The search covers 11 crystals of space group P3m1 that contain sulfur, looking for a shear modulus of 32 GPa within 1 GPa, and each candidate is calculated individually with LDA in CP2K. From earlier calculations, the formation energy of each candidate is already known:

| candidate | formation energy (eV/atom) |
|---|---|
| TiSnSeS3 | -0.906 |
| Ga4TeSeS2 | -0.556 |
| CdHg2Te2S | -0.241 |
| Al4TeSe2S | -0.655 |
| Ti2Se3S | -1.275 |
| GeSnSeS | -0.278 |
| Ga4Te2SeS | -0.445 |
| Zn2Hg2SeS3 | -0.516 |
| Ga4TeSe2S | -0.518 |
| Al4TeSeS2 | -0.712 |
| In4TeSeS2 | -0.488 |

Since earlier results for crystals of space group P3m1 that contain sulfur show that a higher formation energy mostly comes with a lower shear modulus, that relation is used to decide which candidate to try. For the first candidate, Ga4Te2SeS, the calculated shear modulus is 17 GPa. Being too low, this calls for a candidate with a formation energy that is lower. Ti2Se3S, at -1.275 eV/atom, gives 32 GPa. Since this meets the target value 32 GPa, the search is finished.